Question: at what thickness of a film with (100) faces does the electron affinity of Cd3SeS2 (Imm2) reach 4.352 eV, within 0.030 eV? I answered this with PBEsol calculations in the unnamed plane-wave code. Only 4.2, 6.3, 8.4 and 10.4 Å can be run, and nothing in between.

First run, at 4.2 Å: 3.856 eV. Too low at the extreme setting means the remaining settings are all on one side. The next run uses 6.3 Å and returns 4.134 eV. That step went the right way but not far enough, so next is 8.4 Å: 4.338 eV. This meets the target within the tolerance. Total: three runs.